**Finding the share of Ge replaced by Sn that gives Ge (diamond) a prescribed density**

For Ge (diamond), the density depends on the share of Ge replaced by Sn. The aim is to find the setting that gives 5.445 g/cm³ within a tolerance of 0.020 g/cm³, and PBEsol calculations in VASP are used for this. Only a limited set of settings is available for the calculations, namely 0, 37.5, 50, 75 and 100 %.

At 75 %, the calculation yields 5.582 g/cm³. A value above the target is obtained, and a second point is needed to see the trend. At 50 %, the result is 5.514 g/cm³. From a linear estimate based on the last two results, the target should be reached near 25 %. The run is therefore made at 37.5 %, the closest setting available, and 5.454 g/cm³ is obtained. Since this lies within the tolerance, no further run is needed.